Search among 14 crystals that contain aluminium for a band gap of 1.1 eV, tolerance 0.2 eV. Method: optB88-vdW in SIESTA 5.4.2, one candidate per run.

From earlier calculations, the volume per atom of every candidate is known. It is listed below.

```json
[
  {"candidate": "AlGa2N3", "structure": "I-4m2", "volume per atom (Å³)": 11.48},
  {"candidate": "AlIn5Sb6", "structure": "P3m1", "volume per atom (Å³)": 35.74},
  {"candidate": "AlIn3N4", "structure": "Cm", "volume per atom (Å³)": 14.81},
  {"candidate": "Al3InP4", "structure": "P-43m", "volume per atom (Å³)": 22.47},
  {"candidate": "AlN", "structure": "zinc blende", "volume per atom (Å³)": 10.75},
  {"candidate": "LaScAl2O6", "structure": "P-3m1", "volume per atom (Å³)": 12.20},
  {"candidate": "Al3Sb2As", "structure": "I-4m2", "volume per atom (Å³)": 28.33},
  {"candidate": "NaAlGe", "structure": "P4/nmm", "volume per atom (Å³)": 21.72},
  {"candidate": "TiAlAu2", "structure": "Heusler", "volume per atom (Å³)": 16.83},
  {"candidate": "La2ScAlO6", "structure": "R-3", "volume per atom (Å³)": 12.27},
  {"candidate": "AlGa2AsP2", "structure": "P3m1", "volume per atom (Å³)": 22.24},
  {"candidate": "AlF3", "structure": "R-3c", "volume per atom (Å³)": 10.50},
  {"candidate": "AlGaCu6", "structure": "Pmm2", "volume per atom (Å³)": 12.53},
  {"candidate": "LiAl2Pd", "structure": "Heusler", "volume per atom (Å³)": 14.57}
]
```

The choice follows a trend seen in earlier results. For crystals that contain aluminium, those with a larger volume per atom mostly have a smaller band gap. The first run is on AlF3. It gives 7.8 eV. The result is above target. We move to a larger volume per atom and pick AlIn5Sb6 (35.74 Å³). Result: 0.0 eV. Too low. Next is a crystal with a smaller volume per atom: Al3Sb2As, at 28.33 Å³. It gives 1.0 eV. This is the crystal that was looked for. The search ends after three runs.